### Which of the crystals that contain zinc comes closest to the target formation energy

Using SevenNet-l3i5+D3(BJ) in SevenNet, we searched among 17 crystals that contain zinc for one whose formation energy is -0.8160 eV/atom, allowing a deviation of 0.0900 eV/atom, and calculated the candidates one by one. We started from the known mean atomic mass of all candidates, given in the table below.

```
candidate    structure  mean atomic mass (u)
SrZn3O4           R-3m                  43.5
ZnGaTlO4           R3m                  57.6
Zn2PCl            P3m1                  49.3
MgZn3S4         Pmc2_1                  43.6
ZnSnO2              Cm                  54.0
MgZn3F8           Immm                  31.0
Mg4ZnCdO6           Pm                  30.9
Zn3CdTe4          P3m1                 102.4
ScZnInO4           R3m                  41.3
Zn4Cd3Se3S4        R3m                  68.9
MgHf2ZnO6       Pmc2_1                  54.3
Zn2SeS          Pmc2_1                  60.4
MgZnAlGa3O8        R3m                  32.4
MgZn3HgS5          R3m                  58.1
HfZnO3            C2/m                  58.4
MgZnH4O4          C2/m                  15.8
ZnCdSe2          P-4m2                  83.9
```

Among crystals that contain zinc, a higher mean atomic mass has generally gone together with a higher formation energy in earlier results, so the search was steered accordingly.

For MgZnAlGa3O8, the first candidate, the formation energy turned out to be -2.2364 eV/atom. That was lower than wanted, so the search continued with Zn4Cd3Se3S4, which has a higher mean atomic mass at 68.9 u. Its result was -0.6906 eV/atom. From a linear estimate based on the last two results we expected the target near a mean atomic mass of 65.9 u, so we took Zn2SeS, the closest remaining candidate at 60.4 u, and obtained -0.7591 eV/atom. The search therefore stopped with this crystal as the one being looked for.